The task: among 8 films that contain selenium, find one with an ionisation energy of 5.846 eV, give or take 0.070 eV. Each candidate is calculated separately with TASK, using VASP. A relaxation with HSE06 provided the crystal structures for these calculations. Here is the band gap of each candidate, taken from earlier calculations.

```
candidate         crystal structure    film  band gap (eV)
MgSn2Pb2Se5(100)               Imm2   8.3 Å          1.860
CuBSe2(110)                   I-42d   9.3 Å          1.649
AlCdAsSe(11-20)                 R3m   8.2 Å          2.852
SrAlGaSe4(100)               P4/nbm  15.3 Å          3.089
ZnAlAsSe(11-20)                 R3m   6.0 Å          1.849
MgSnPbSe3(11-20)               P3m1   6.2 Å          1.214
Mg2CdSe3(010)                    Cc   6.3 Å          3.791
Cd4HgTe4Se(100)                Imm2   9.1 Å          2.136
```

Earlier results for films that contain selenium show that those with a larger band gap mostly have a higher ionisation energy. We use this to guide the choice.

The first candidate is CuBSe2(110). Its ionisation energy comes out as 5.070 eV. Since the result is too low, AlCdAsSe(11-20) comes next. Its band gap of 2.852 eV is larger. The calculation gives 5.873 eV. This is within the tolerance. The answer is AlCdAsSe(11-20), with 5.873 eV, found after two runs.